The aim is to find, among 10 crystals that contain barium, one with a band gap of 3.934 eV, within 0.100 eV. Candidates are calculated one after the other with RPBE in GPAW. Structural relaxation was done in advance, with PBEsol.

Known beforehand for all candidates is the mean atomic mass, given here:

```
candidate	structure	mean atomic mass (u)
BaZr2PbO6	Pmm2	62.30
BaAlPt	P-6m2	119.80
BaSrFeBiO6	F-43m	58.58
Ba2Zr6BCl17	I4/m	55.21
Ba2SnPbSe6	P4/mmm	107.44
Ba2PbAs2O8	P1	58.44
BaZr2PbO6	P4/mmm	62.30
BaZn2F6	P-3m1	42.45
Ba2NbSnSe6	P4/mmm	96.01
Ba2ZrTiSe6	P-3m1	88.76
```

Previous results on crystals that contain barium indicate that the band gap is mostly smaller when the mean atomic mass is higher. This trend directs the search. For BaAlPt, the first candidate, the band gap is 0.000 eV. The value is too low. The candidate BaZr2PbO6 (Pmm2) has a lower mean atomic mass, 62.30 u, and its result is 3.443 eV. The last two results define a straight line that reaches the target at a mean atomic mass of about 54.10 u. The next candidate, Ba2Zr6BCl17 (55.21 u), gives 1.115 eV. The result for Ba2Zr6BCl17 moved away from the target, against the rule of thumb. The mean atomic mass alone does not decide the outcome. The search continues. Since the value is below the target, the search moves to a lower mean atomic mass. BaZn2F6, at 42.45 u, yields 3.961 eV. This crystal is the one sought, and the search stops after four runs.